Runs with PBE in Quantum ESPRESSO search for the share of Co replaced by Ru that brings the volume per atom of Co3Ni2Si10 (Immm) to 12.9 Å³, within 0.1 Å³. At 0, 33.3, 66.7 and 100 % a run is possible, and at no other setting.

A first calculation at 66.7 % returns 13.9 Å³. Above target. A second run at 100 % is needed to see the direction, and it gives 14.4 Å³.

From the last two runs, a linear estimate gives roughly 0 %. 0 % is the nearest setting on offer, and it yields 12.9 Å³. Here the search ends, since the result is within the tolerance.

The table gives every run, in order of execution.

| share replaced (%) | volume per atom (Å³) |
|---|---|
| 66.7 | 13.9 |
| 100 | 14.4 |
| 0 | 12.9 |